Using PET-OMAD-S in UPET, we go through 14 crystals of space group C2/m one at a time, looking for a shear modulus of 143.46 GPa within 6.00 GPa. For reference, these are the mean nearest-neighbour distances of the candidates from earlier calculations.

```
candidate    mean nearest-neighbour distance (Å)
GaIn2Cu3O6                                1.9017
Ti4V3N7                                   2.0429
Ti2W3                                     2.6915
Hf6CN5                                    2.2395
ZrSi4GeN8                                 1.8491
Na2LiRh3O6                                2.1119
Ca2Mg4Te3S3                               2.7123
Na4AlAgSn2                                2.9571
Ca6InAu                                   3.0985
MgSnC2N4                                  1.5125
Sc3BiN4                                   2.2118
YTlTeS                                    2.9160
Hf2TaC3                                   2.2493
AlGa2Cu3O6                                1.8749
```

We can use a trend from earlier results. For crystals of space group C2/m, the shear modulus is mostly lower where the mean nearest-neighbour distance is larger.

Starting with Ca2Mg4Te3S3, we get 26.44 GPa. Since the result is below the target, we pick ZrSi4GeN8, with a smaller mean nearest-neighbour distance of 1.8491 Å. Result: 174.59 GPa. By a linear estimate, the target should sit at a mean nearest-neighbour distance near 2.0305 Å. So we try Ti4V3N7, whose mean nearest-neighbour distance of 2.0429 Å is closest, and obtain 144.56 GPa. This is the crystal we were looking for, found after three runs.